Identification of a crystal with a specified formation energy among crystals that contain aluminium

Among 16 crystals that contain aluminium, a crystal with a formation energy of −0.992 eV/atom ± 0.100 eV/atom is sought. Candidates are calculated one after another using SIESTA at the vdW-DF-cx level.

For each candidate, the mean nearest-neighbour distance has been obtained in earlier calculations. These values are listed here.

| candidate | mean nearest-neighbour distance (Å) |
|---|---|
| AlIrBi2O6 (P4/mmm) | 2.0786 |
| La2AlCu (P4/mmm) | 3.1539 |
| LiZrAlPd (F-43m) | 2.7440 |
| Al2RhRu (P4/mmm) | 2.5896 |
| AlCoNi (P3m1) | 2.4649 |
| Al2GaInO6 (R3) | 1.9351 |
| Hf3AlN2 (Immm) | 2.2513 |
| LiScNbAlO6 (Pm) | 1.8970 |
| AlFeBi2O6 (C2/m) | 2.0027 |
| AlTlSb2 (P-4m2) | 2.7549 |
| La4Al12CuAgAu2 (I4mm) | 2.6525 |
| Al2In4Sb2AsP3 (Cm) | 2.5420 |
| KAl2TlCl8 (Cmmm) | 2.5160 |
| LiHfAlPd (F-43m) | 2.7276 |
| LiAlSe2 (R3m) | 2.3812 |
| ZnAl4CdO8 (F-43m) | 1.9523 |

Earlier results for crystals that contain aluminium show that those with a larger mean nearest-neighbour distance mostly have a higher formation energy. This is used to guide the choice of candidates. The search begins with Al2RhRu, giving −0.869 eV/atom. As the last result is too high, Al2In4Sb2AsP3, with a smaller mean nearest-neighbour distance (2.5420 Å), was calculated next and gave −0.210 eV/atom. The result for Al2In4Sb2AsP3 moved away from the target, contrary to the rule of thumb, so the mean nearest-neighbour distance is evidently not the only factor. The search continues. Since the value was above the target, Hf3AlN2 was tried next, with a smaller mean nearest-neighbour distance of 2.2513 Å. The result was −1.105 eV/atom. A linear estimate from the last two points places the target near a mean nearest-neighbour distance of 2.2880 Å. The closest remaining candidate is LiAlSe2, at 2.3812 Å, which yielded −0.994 eV/atom. The target of −0.992 eV/atom is thereby met within the tolerance, and this crystal is identified as the one sought.